# Finding the biaxial strain in the (0001) plane at which Ta2NbO6 (P-3m1) reaches the wanted mean nearest-neighbour distance

At which biaxial strain in the (0001) plane does the mean nearest-neighbour distance of Ta2NbO6 (P-3m1) come to 2.0938 Å, within 0.0010 Å? We answer this with PBE calculations in GPAW 26.7.0. At present, runs can be done only at -2.4, -1.2, 0, +1.2 and +2.4 %.

We start at −2.4 % and obtain 2.1147 Å. Result of the first run: too high, at the end of the range of settings. The search therefore continues on the one remaining side, with 0 %, which gives 2.1041 Å. A straight line through the last two results meets the target at about +2.3 %, so we run at the nearest available setting, +2.4 %, and get 2.0944 Å. This is within tolerance of the target, so the search ends.